Among 9 crystals that contain oxygen, a crystal with a density of states at the Fermi level of 0.18 states/eV per atom, within 0.02 states/eV per atom, is sought. Candidates are calculated one after another with PBE, using Quantum ESPRESSO. For each candidate, the volume per atom has already been calculated. The values are as follows.

| candidate | volume per atom (Å³) |
|---|---|
| CaCoO2 (P4/mmm) | 11.715 |
| CaCuO2 (P4/mmm) | 12.038 |
| Ba2TiNbO6 (P4/mmm) | 13.495 |
| BiO2 (fluorite) | 14.002 |
| TiFe2BiO6 (R3) | 11.790 |
| LaAgO2 (P-6m2) | 18.394 |
| LaCuO2 (P3m1) | 17.021 |
| NbVO4 (Cmmm) | 11.149 |
| Ag2O (CdI2 type) | 14.733 |

The choice of the next candidate is guided by earlier results for crystals that contain oxygen, in which a larger volume per atom is mostly accompanied by a lower density of states at the Fermi level. The first crystal taken up is TiFe2BiO6, and its density of states at the Fermi level is found to be 1.23 states/eV per atom. The result lies above the target. Moving to a larger volume per atom, the next candidate is LaAgO2 (18.394 Å³), which gives 0.05 states/eV per atom. From the last two results, a straight line gives a volume per atom of about 17.666 Å³ as the estimate for the target. The candidate closest to it among those remaining is LaCuO2 (17.021 Å³), for which the calculation gives 0.17 states/eV per atom. The crystal thus meets the target of 0.18 states/eV per atom, and the search concludes.